# Search over the strain along [001] under uniaxial stress for a target minimum direct gap of SiGe (zinc blende)

The aim of this part was to find the strain along [001] under uniaxial stress at which the minimum direct gap of SiGe (zinc blende) reached 2.32 eV, within 0.02 eV. To answer this, calculations were run with MS2 in GPAW. For this question, the available settings were 0, +1.2, +2.4 and +3.6 %, and each run used one of these values.

The first run, at 0 %, gave 2.53 eV. The value from the first run was too high, and that run had been made at one end of the range of settings. This left only settings on one side, and of these +2.4 % was run next, giving 2.31 eV. This met the target: at +2.4 %, the value was 2.31 eV, after two runs in total.